Calculations with rigid-ion Morse in LAMMPS locate the biaxial strain in the (001) plane at which the volume per atom of Ba2TiSnO6 (P4/mmm) comes to 13.00 Å³, accepting a deviation of 0.02 Å³. We compute this quantity only at -3, -2, -1 and 0 %.

Starting at 0 %, we obtain a value of 13.42 Å³.

The value so far is too high. Since stretching a crystal usually gives it more volume, the next run uses -2 %, which gives 13.14 Å³.

A straight line through the last two runs reaches the target at about -3.0 %. The nearest available setting, -3 %, gives 13.01 Å³.

This run satisfies the tolerance and completes the search.